We look among 10 zinc-doped crystals that contain oxygen for one whose change in volume per atom equals 0.921 % to within 0.200 %. Each candidate in turn receives a PBE calculation in VASP 6.6.1.

For each candidate, the distance to the site's neighbours is already known from previous calculations. The table collects these values.

| candidate | crystal structure | defect | mean distance to neighbours (Å) |
|---|---|---|---|
| Ag3BO3 | R-3c | Zn-doped, cell of 28 atoms | 1.91 |
| Na2TaNbO6 | R3 | Zn-doped, cell of 30 atoms | 2.38 |
| CrAgO2 | R-3m | Zn-doped, cell of 28 atoms | 2.16 |
| NaLiTaNbO6 | R3 | Zn-doped, cell of 40 atoms | 2.26 |
| NaLiN2O6 | R-3 | Zn-doped, cell of 40 atoms | 2.15 |
| InOF | Fddd | Zn-doped, cell of 24 atoms | 2.11 |
| AlBO3 | R-3c | Zn-doped, cell of 40 atoms | 1.80 |
| Na3CoO3 | I-43m | Zn-doped, cell of 28 atoms | 1.92 |
| AlGaO3 | R32 | Zn-doped, cell of 40 atoms | 2.09 |
| Al2Ga2SiO8 | Cm | Zn-doped, cell of 26 atoms | 2.09 |

The choice of the next candidate follows a trend seen in earlier results for zinc-doped crystals that contain oxygen: a larger distance to the site's neighbours mostly comes with a smaller change in volume per atom. We begin with Zn-doped InOF, which gives -2.091 %. This result is too low, so we turn to a crystal with a smaller distance to the site's neighbours: Zn-doped AlBO3, whose distance to the site's neighbours is 1.80 Å. It gives 3.047 %. A straight line through the last two results puts the target at a distance to the site's neighbours of about 1.93 Å. Among the remaining candidates, Zn-doped Na3CoO3 comes nearest (1.92 Å), and it gives 0.980 %. Here the result agrees with the target of 0.921 %, which identifies this crystal as the one sought.